To find which of 15 crystals that contain sulfur reaches a mean nearest-neighbour distance of 2.817 Å, to within 0.030 Å, the candidates go through r2SCAN calculations in the unnamed code one at a time. What is known in advance is the mean atomic mass of each candidate, given in the following table.

```
candidate	structure	mean atomic mass (u)
Sr3SiS	P3m1	65
Yb4SeS3	Pm-3m	108
KCSN	Pbcm	24
ZnGaCuS3	Cm	49
ZnAu2SiS4	Pmn2_1	77
Sr2CoCu2S2O2	I4/mmm	51
Zn4Cd8Te4Se3S5	P1	86
ZnAg2GeSe2S2	Fmm2	72
Cd6TeS5	C2	80
K3PSe2S2	Fmm2	46
ScTaS2	P-6m2	73
ZrTi3S8	Cmmm	41
Mg2InCuS4	I-42m	44
Cu2PS4	I-42m	41
ZnHg4S5	R3m	103
```

Within crystals that contain sulfur, earlier results link a higher mean atomic mass to a larger mean nearest-neighbour distance in most cases. That link steers the choice. The first candidate is Cd6TeS5, with a mean nearest-neighbour distance of 2.568 Å. That is too low, so the next candidate should have a higher mean atomic mass: Yb4SeS3, at 108 u. It gives 2.815 Å. After two runs, Yb4SeS3 delivers 2.815 Å, which meets the target of 2.817 Å.